### The density of SnSiO4 (Pmmm) as a function of pressure: locating the target

This part of the work searches over pressure for SnSiO4 (Pmmm) until its density matches 6.126 g/cm³ to within 0.020 g/cm³, using rigid-ion Morse calculations in LAMMPS. We can carry out the calculations at 0, 5, 10 and 20 GPa, and at no other settings.

Starting from 0 GPa, we get 5.736 g/cm³. Our current value is too low, and pressure raises the density. That tells us which side to search, so the next setting was 5 GPa, giving 5.845 g/cm³.

The linear estimate from the two most recent runs is about 17.9 GPa, so we went to the nearest available setting, 20 GPa. That gives 6.133 g/cm³. We are now within the tolerance of the target, so no further runs are needed. In total the search took three runs.